## Screening crystals that contain antimony for a target volume per atom

We look among 11 crystals that contain antimony for one with a volume per atom of 24.905 Å³, within 0.300 Å³. Each candidate is calculated separately with PBEsol+D3(BJ) in SIESTA. The table lists the mean atomic mass of the candidates, which is known in advance.

| candidate | structure | mean atomic mass (u) |
|---|---|---|
| Mg3Sb2 | P-3m1 | 63 |
| Sb2TeSe2 | R3m | 106 |
| AlIn2SbAs2 | Imm2 | 88 |
| In3Sb2As | I-4m2 | 110 |
| GaIn4Sb3As2 | Cm | 104 |
| Ga3Sb2As | I-4m2 | 88 |
| InBSbP | R3m | 70 |
| Bi2Sb2Te5S | P1 | 133 |
| Al4GaSb2As3 | I-4m2 | 65 |
| Al3Sb2As | I-4m2 | 67 |
| Bi3SbTe6 | Cm | 151 |

Earlier results for crystals that contain antimony show that those with a higher mean atomic mass mostly have a larger volume per atom. We use this to decide which candidate to try next.

1. For GaIn4Sb3As2, the first crystal we calculate, the volume per atom is 30.237 Å³.
2. The value exceeds the target, so Al4GaSb2As3, with a lower mean atomic mass of 65 u, comes next and gives 24.915 Å³.

That makes it the crystal we set out to find.